Which of 12 crystals of space group P-4m2 that contain cobalt has an elastic constant C12 of 111.68 GPa, within 5.00 GPa? The elastic constant C12 is calculated with PET-OMat-S in UPET 0.3.1, one candidate at a time.

The formation energy of every candidate is known from previous calculations and is tabulated as follows.

\begin{tabular}{lr}
\hline
candidate & formation energy (eV/atom) \\
\hline
Mn4Co2SiGe & -0.30 \\
Mn3Al2Co3 & -0.18 \\
Li2FeCoP2 & -0.70 \\
Fe3Co2Pt3 & -0.12 \\
V3Ga2Co3N2 & -0.43 \\
Li2HfCoP2 & -0.69 \\
Fe2Co3Ni3 & -0.04 \\
Co4Ni3Cu & 0.03 \\
FeCo3Ni3Ru & 0.05 \\
Na2MnCoAs2 & -0.35 \\
Co2Ni3Ru3 & 0.13 \\
Na2CoNiAs2 & -0.35 \\
\hline
\end{tabular}

Previous calculations on crystals of space group P-4m2 that contain cobalt show a tendency for the elastic constant C12 to be higher when the formation energy is higher, and this informs the selection. Starting with Fe2Co3Ni3, the result is 135.50 GPa. The result exceeds the target, so the search turns to a lower formation energy. With Mn3Al2Co3, whose formation energy is -0.18 eV/atom, the value is 114.72 GPa. The crystal therefore meets the requirement, and the search stops after two runs.